**Target in-plane stress for GaAlP2 (Pmn2_1) and the biaxial strain in the (001) plane that yields it**

Question: at which biaxial strain in the (001) plane does the in-plane stress of GaAlP2 (Pmn2_1) reach 2.1 GPa, within 0.4 GPa? Calculations with PBE in GPAW answer it. Runs are available only at -3, -1.5, +1.5 and +3 %.

The first run is at -1.5 %. It gives -2.0 GPa.

So far the value is too low. The search moves to +1.5 % because more stretching needs more tensile stress. Result: 1.9 GPa. This meets the target of 2.1 GPa. No further runs.